For Sr2SiCO6 (R32), which biaxial strain in the (0001) plane gives a volume per atom of 16.100 Å³? Within 0.020 Å³ is close enough. Calculations with PBE in Quantum ESPRESSO will tell. Only a fixed set of settings is allowed: 0, +1, +2 and +3 %.

Run one, at 0 %, returns 15.788 Å³. The current value is too low. It is known that stretching a crystal usually gives it more volume. This points towards +2 %, which gives 15.997 Å³. Fit a straight line to the last two points. It meets the target at about +3.0 %. So the next run is at +3 %, the nearest setting, and gives 16.103 Å³. The target is met, so the search finishes.